Goal: among 10 lead-doped crystals that contain sulfur, find one whose gap between filled and empty levels is 0.26 eV, allowing 0.02 eV either way. We run r2SCAN in the unnamed plane-wave code for one candidate at a time.

For each candidate, the distance to the site's neighbours is already known from earlier calculations:

| candidate | crystal structure | defect | mean distance to neighbours (Å) |
|---|---|---|---|
| ZnS | P6_3mc | Pb-doped, cell of 32 atoms | 2.7211 |
| Ga2Ag2TeS3 | C2 | Pb-doped, cell of 32 atoms | 2.7593 |
| TlS | I4/mcm | Pb-doped, cell of 32 atoms | 3.2958 |
| Cu2AgPS4 | Pmn2_1 | Pb-doped, cell of 32 atoms | 2.7633 |
| Ga2TeS2 | I4_1md | Pb-doped, cell of 30 atoms | 2.7990 |
| Cu3AsS4 | Pmn2_1 | Pb-doped, cell of 32 atoms | 2.8079 |
| BaAu2SnS4 | C222_1 | Pb-doped, cell of 32 atoms | 2.5689 |
| BaYCuS3 | Cmcm | Pb-doped, cell of 36 atoms | 2.7138 |
| Ga2S3 | Cc | Pb-doped, cell of 30 atoms | 2.6790 |
| InS | Pnnm | Pb-doped, cell of 32 atoms | 2.7898 |

Among lead-doped crystals that contain sulfur, a larger distance to the site's neighbours has mostly gone together with a smaller gap between filled and empty levels in earlier results, which helps guide the choice here.

The first candidate is Pb-doped Cu3AsS4, and its gap between filled and empty levels comes out as 0.00 eV.

To bring the value up, we choose a crystal with a smaller distance to the site's neighbours, namely Pb-doped BaYCuS3 (2.7138 Å). The result is 0.00 eV.

That is too low, so we pick a crystal with a smaller distance to the site's neighbours next: Pb-doped BaAu2SnS4, whose distance to the site's neighbours is 2.5689 Å. It gives 0.62 eV.

A linear estimate based on the last two results lands at a distance to the site's neighbours of about 2.6530 Å. The nearest remaining candidate, Pb-doped Ga2S3 (2.6790 Å), gives 0.27 eV.

This crystal meets the target of 0.26 eV within the tolerance, and the search ends.